Using share of S replaced by Te to adjust the density of states near the Fermi level of HfSn2SeS5 (single layer)

The goal is a density of states near the Fermi level of 0.159 states/eV per atom for HfSn2SeS5 (single layer), with a tolerance of 0.008 states/eV per atom. We vary the share of S replaced by Te and calculate each case with PBEsol in GPAW 26.7.0. Not every setting can be computed. The runs are limited to 20, 60, 80 and 100 %.

At 60 %, the starting point, the value comes out as 0.258 states/eV per atom.

That is too high. One run does not show which way to go, so a second run follows at 80 %. It gives 0.302 states/eV per atom.

A linear estimate from the last two runs puts the target at about 15 %. The closest setting we can use is 20 %, and it gives 0.164 states/eV per atom.

This is within the tolerance of the target, so the search ends after three runs.

The runs described so far are gathered below. Each row is one run, listed in the order in which it was made.

| share replaced (%) | DOS within 0.4 eV of the Fermi level (states/eV per atom) |
|---|---|
| 60 | 0.258 |
| 80 | 0.302 |
| 20 | 0.164 |